# Search over pressure for the Fermi velocity of TiN (rock salt)

Looking for the pressure that gives TiN (rock salt) a Fermi velocity of 7.310 ×10⁵ m/s (within 0.006 ×10⁵ m/s). Using PBE in FLEUR. Before these runs, all structures were relaxed with PBEsol. The available settings are 0, 1.5, 3 and 4.5 GPa. Nothing in between can be run.

Initial setting 0 GPa. Got 7.231 ×10⁵ m/s. The first run used the setting at one end of the range. Its value was too low. Only settings on one side are left, so 1.5 GPa is next. It gives 7.270 ×10⁵ m/s. A line through the last two points hits the target near 3.0 GPa. Closest option is 3 GPa. Got 7.308 ×10⁵ m/s. This is within the tolerance of the target. The search ends.